Finding the share of Rh replaced by Ag that gives Rh (fcc) a chosen density

We seek the share of Rh replaced by Ag at which Rh (fcc) has a density of 11.01 g/cm³, to within 0.08 g/cm³. The answer comes from PET-OMat-S calculations run in UPET 0.3.1. Calculations are available only at 0, 25, 50 and 75 %.

A first run at 75 % gives 10.54 g/cm³.

The first run used an extreme setting, and its value was too low. Only settings on one side therefore remain. The next run uses 25 %. It gives 11.63 g/cm³.

A linear estimate from the last two results points to about 53 %. The closest setting that can be used is 50 %. It yields 10.99 g/cm³.

This meets the target of 11.01 g/cm³ within the tolerance. Three runs were needed in total.